Target: maximum zone-centre phonon frequency without LO shift of 974.1 cm⁻¹, within 20.0 cm⁻¹, among 11 crystals that contain tin. Method SevenNet-l3i5, program SevenNet 0.13.0, one candidate per run. Candidates and their mean atomic masses, known in advance:

| candidate | mean atomic mass (u) |
|---|---|
| Sn2Te5 (C2/m) | 125.06 |
| CaZn2SnO4 (C2/m) | 44.19 |
| Ba3Zr2SnO9 (Cmmm) | 57.14 |
| Si3GeSn2P8 (Pm) | 45.86 |
| Sn2CO (R-3m) | 66.36 |
| Cd4SiSnO8 (F-43m) | 51.74 |
| In2NiPdSn4 (P-3m1) | 108.70 |
| SnPbTeSe (R3m) | 133.12 |
| CsLaSn2O6 (I-42m) | 60.52 |
| ZrSi2SnO8 (I-4m2) | 32.84 |
| Ni2AuSn (P-6m2) | 108.27 |

The selection was guided by earlier results for crystals that contain tin, according to which those with a higher mean atomic mass mostly have a lower maximum zone-centre phonon frequency without LO shift. The first candidate is Cd4SiSnO8. Its maximum zone-centre phonon frequency without LO shift comes out as 732.6 cm⁻¹. Below target, hence a candidate with a lower mean atomic mass: CaZn2SnO4 (mean atomic mass 44.19 u) gives 449.5 cm⁻¹. Departure from the rule of thumb at CaZn2SnO4: the result moved away from the target. More than the mean atomic mass is involved. The search is continued. Since the result is too low, ZrSi2SnO8 follows, its mean atomic mass being lower at 32.84 u. It gives 968.8 cm⁻¹. This matches the target within the tolerance, and the search ends with this crystal.